Finding the biaxial strain in its plane at which WMoTe4 (single layer) reaches a target mean nearest-neighbour distance

To find the biaxial strain in its plane that gives WMoTe4 (single layer) a mean nearest-neighbour distance of 2.741 Å (within 0.002 Å), I ran a series of Stillinger-Weber calculations in LAMMPS. Of all the settings one might want, only -1.5, -0.75, 0, +0.75 and +1.5 % can actually be computed.

At 0 % the result is 2.730 Å.

The value so far is too low. Since stretching a crystal usually moves its atoms apart, the next setting to try is +1.5 %, which gives 2.753 Å.

Fitting a straight line to the last two runs gives roughly +0.72 %. Taking the nearest available setting, +0.75 %, the result is 2.741 Å.

That falls within the tolerance around the target, which ends the search.

Below is a summary of the runs discussed so far, listed in the order they were done.

\begin{tabular}{lr}
\hline
strain (\%) & mean nearest-neighbour distance (Å) \\
\hline
0 & 2.730 \\
1.5 & 2.753 \\
0.75 & 2.741 \\
\hline
\end{tabular}